At which pressure does the lattice parameter a of FeNiPd2 (P2/m) reach 4.422 Å, to within 0.004 Å? Calculations with PBEsol in VASP answer the question. The available runs cover 0, 4, 8 and 12 GPa and nothing in between.

Starting from 0 GPa, the calculation gives 4.496 Å.

The value so far is too high. Since pressure usually shortens the lattice parameters, the next setting to try is 8 GPa, which gives 4.445 Å.

The last two results, joined by a straight line, suggest about 11.6 GPa. At 12 GPa, the nearest setting on offer, the value is 4.422 Å.

With the target reached within the tolerance, no further runs are needed. In total the search took three runs.